The question addressed here is what share of Cl replaced by I gives CsAuCl3 (I4/mmm) a mean nearest-neighbour distance of 2.96 Å, allowing a deviation of 0.02 Å. It is answered by calculations with PBEsol in GPAW 26.7.0. Calculations are available only at 0, 33.3, 66.7, 83.3 and 100 %.

The first run, at 83.3 %, gives 2.89 Å. As the value falls short of the target and the direction is not yet known, the next run is placed at 33.3 %. It gives 2.73 Å.

Since the last change was in the wrong direction, 100 % is tried instead and yields 2.96 Å. This agrees with the target of 2.96 Å within the tolerance, and the search ends after three runs.